The question is which of 14 crystals that contain phosphorus has a band gap of 0.70 eV, within 0.05 eV. I calculated the band gap for one candidate at a time, with LDA in FLEUR MaX-R8.1. Each candidate's mean atomic mass is already available. I list them below.

```
candidate    structure  mean atomic mass (u)
YAlAsP             R3m                 55.45
AlB3P4           P-43m                 22.91
Al2AsP           P-4m2                 39.96
GaSb2AsP2         P3m1                 75.02
HfMoPC            P3m1                 79.36
Al3SbAsP          P3m1                 51.43
TiTaP2          P4/mmm                 72.69
BP         zinc blende                 20.89
In4SbP3          P-43m                 84.25
NbP          rock salt                 61.94
GaAlP2           P-4m2                 39.66
In3AsP2           P3m1                 80.22
Al2GaAsP2         P3m1                 43.43
Ga2AsP           P-4m2                 61.34
```

Earlier results for crystals that contain phosphorus show that those with a higher mean atomic mass mostly have a smaller band gap. I used that to choose among the candidates.

1. I started with In4SbP3, which gives 0.00 eV.
2. Too low, so I picked YAlAsP, whose mean atomic mass is lower at 55.45 u. Its result is 1.18 eV.
3. From the last two runs, a linear estimate gives a mean atomic mass of roughly 67.17 u. NbP has 61.94 u, the nearest of those left. The result is 0.00 eV.
4. A straight line through the last two points suggests a mean atomic mass of about 58.09 u. So I took Ga2AsP, at 61.34 u, the closest remaining match. That gives 1.07 eV.

The short answer is that the search found nothing. In total it took four runs. Based on what we computed and on the search rule, the mean atomic mass we need lies between 61.34 u and 61.94 u. I went through the candidates we had not tried yet. None of them has a mean atomic mass in that range. The best we got was 1.07 eV, for Ga2AsP.